At what strain along [110] under uniaxial stress does the density of GaAs (zinc blende) come to 4.97 g/cm³, within 0.01 g/cm³? I answered this with PBE calculations in GPAW. Because the available runs cover just 0, +1.5, +3 and +4.5 %, the question can only be answered to the resolution of these settings.

A first run was made at 0 %, and the result is 5.01 g/cm³.

It is known that stretching a crystal usually lowers its density. As the result up to this point was too high, this pointed towards +3 %, which gave 4.93 g/cm³.

A linear estimate from the last two runs puts the target at roughly +1.5 %, so the next run was at +1.5 %, the closest setting available. It gives 4.97 g/cm³.

As this falls within the tolerance, no further runs were needed.

The following table brings together all of the runs, listed in the order they were completed.

| strain (%) | density (g/cm³) |
|---|---|
| 0 | 5.01 |
| 3 | 4.93 |
| 1.5 | 4.97 |